## Exercise: the isotropic strain that gives WS2 (P6_3/mmc) a chosen volume per atom

Find the isotropic strain at which WS2 (P6_3/mmc) has a volume per atom of 15.72 Å³, within 0.06 Å³. The runs use PBEsol in the unnamed code. Only the settings -3, -2.4, -1.8, -1.2, -0.6 and 0 % can be used for runs.

We begin at −3 % and obtain 15.05 Å³. So far the result is too low, and a stretched lattice has more volume per atom. This points to −1.2 %, which gives 15.90 Å³. Drawing a straight line through the last two points puts the target near −1.58 %. We run the nearest setting, −1.8 %, and get 15.61 Å³. The target 15.72 Å³ falls between the results for the adjacent settings −1.8 % and −1.2 %, and neither lies within the tolerance. The closest result is 15.61 Å³, for −1.8 %. A linear estimate gives about −1.57 %.